At which pressure does the lattice parameter b of LiTi3O4 (Cmmm) come to 8.04 Å, within 0.01 Å? I used r2SCAN calculations in the unnamed plane-wave code to find out. I can only run the calculation at the following settings: 0, 5, 10, 15 and 20 GPa.

The first run, at 10 GPa, gives 8.13 Å. The current value is too high. From physics, pressure usually shortens the lattice parameters. The next setting is therefore 15 GPa, and there the value is 8.08 Å. A straight line through the two latest runs points to about 19.0 GPa. The nearest available setting is 20 GPa, where I obtained 8.04 Å. The result meets the target of 8.04 Å within the tolerance, so the search ends after three runs.